Calculations with SevenNet-0+D3(BJ) in SevenNet locate the share of Al replaced by In that brings the bulk modulus of GaAlN2 (P3m1) to 152.8 GPa, within 2.0 GPa. The computed data cover only the settings 0, 33.3, 66.7 and 100 %.

The search starts at 0 %, with 194.8 GPa.

With the first run at the end of the range already too high, the remaining candidates lie on one side. Of these, 66.7 % comes next and gives 172.0 GPa.

Going further in the same direction, the run at 100 % gives 152.7 GPa.

As this lies within the tolerance, no further runs are needed. The search took three runs.

Interpolation between the runs places the exact value of 152.8 GPa at about 99.8 %.